**The lattice parameter a of InAs (zinc blende) as the share of In replaced by Mg is varied**

This section finds the share of In replaced by Mg that gives InAs (zinc blende) a lattice parameter a of 6.150 Å, within 0.002 Å. All runs used PBE as implemented in GPAW. Only 0, 6.25, 12.5 and 25 % are available as settings for the runs.

The run at 0 % gives 6.173 Å. Since the first run used an extreme setting and came out too high, the search could only continue in one direction. 6.25 % was next and gave 6.162 Å. A straight line through the last two runs reaches the target at about 13.1 %. The nearest available setting is 12.5 %, which gives 6.150 Å. The search stops here, since the result matches 6.150 Å within the tolerance.